Finding the pressure that gives AlCu2Ir (R3m) a chosen volume per atom

The aim is to find the pressure that gives AlCu2Ir (R3m) a volume per atom of 12.464 Å³, to within 0.020 Å³. Runs with r2SCAN in VASP settle the question. Runs are available only at the following settings: 0, 2.5, 5 and 7.5 GPa.

The search starts at 0 GPa, which gives 12.764 Å³.

The value so far is too high. Since pressure lowers the volume per atom, the next setting to try is 5 GPa, and it gives 12.462 Å³. That is within the tolerance of the target, so the search ends after two runs in total.